We look for a crystal with a lattice parameter a of 4.021 Å, allowing 0.010 Å, among 10 crystals of space group P3m1 that contain sulfur. One candidate at a time is calculated with PW91 in SIESTA 5.4.2.

Each candidate's mean atomic mass is known from the start and appears in the following table.

```
candidate  mean atomic mass (u)
Zn2SeS                     60.4
Hg2SeS                    128.1
CdHgTeS                   118.2
ZnCdSeS                    72.2
CdZnS2                     60.5
CdHgS2                     94.3
Hg6SeS5                   120.2
Cd8SeS7                    75.2
CdHgSeS                   106.0
Mg8SeS7                    31.1
```

Within crystals of space group P3m1 that contain sulfur, the lattice parameter a has mostly been larger where the mean atomic mass is higher, according to earlier results. This rule, limited to crystals of space group P3m1 that contain sulfur, steers the choice of candidates. We begin with Hg6SeS5. Its lattice parameter a comes out as 4.264 Å. Since the result lies above the target, we turn to a crystal with a lower mean atomic mass. This is ZnCdSeS, at 72.2 u, and it gives 4.144 Å. That is too high, so the next candidate has a lower mean atomic mass: Zn2SeS, with 60.4 u. It gives 3.938 Å. Joining the last two results by a straight line, the target falls at a mean atomic mass of roughly 65.2 u. Among those left, CdZnS2 with 60.5 u is nearest, and its result is 4.025 Å. With this result the search is complete, and this is the crystal that was looked for.